Finding the biaxial strain in the (110) plane that gives ScAlN2 (P4/mmm) a specified band gap

This problem asks for the biaxial strain in the (110) plane that brings the band gap of ScAlN2 (P4/mmm) to 1.53 eV, within 0.01 eV. Each run is an HSE03 calculation in VASP 6.6.1. The crystal structures had been relaxed with PBEsol before these calculations. Calculations can be carried out only at the following settings: -1.6, -0.8, 0, +0.8 and +1.6 %.

Starting at +1.6 %, the calculation gives 1.62 eV. The first run, at the extreme setting, gave a value that was too high, which leaves only one direction open. The run at 0 % comes next and yields 1.60 eV. The change was in the right direction but too small. Moving further, to −1.6 %, gives 1.53 eV. This result is acceptable within the tolerance, which ends the search.